Among 11 crystals that contain aluminium, one with a volume per atom of 14.31 Å³ is sought, within 0.50 Å³. The candidates are calculated one by one with PBE in GPAW 26.7.0. Each candidate has a known mean atomic mass. These values are listed here.

| candidate | structure | mean atomic mass (u) |
|---|---|---|
| TiAlRu2 | P4/mmm | 69.25 |
| VMnAlC | P-6m2 | 36.22 |
| TaAl | R-3m | 103.97 |
| AlCuSnAs2 | Pmmm | 71.82 |
| TaAlO4 | P-4m2 | 45.32 |
| AlAgSn2O6 | P4/mmm | 46.83 |
| Al2Tl | CdI2 type | 86.11 |
| HfAlC2 | P4/mmm | 57.37 |
| HgAl2Se4 | spinel | 81.49 |
| Al2GaP3 | P3m1 | 36.10 |
| TiAl2Ru | Heusler | 50.73 |

Candidates are chosen with one trend in mind. In earlier results for crystals that contain aluminium, those with a higher mean atomic mass mostly show a larger volume per atom.

1. The first crystal tried is TaAl, with a volume per atom of 17.37 Å³.
2. The value exceeds the target. The search moves to a lower mean atomic mass. Al2Tl has 86.11 u and gives 21.90 Å³.
3. Al2Tl did not follow the tendency. Its result is further from the target. The mean atomic mass is not the whole story, and the search goes on. Since the value is too high, the next candidate is TiAl2Ru, whose mean atomic mass is lower (50.73 u). Result: 14.75 Å³.

TiAl2Ru meets the target with 14.75 Å³.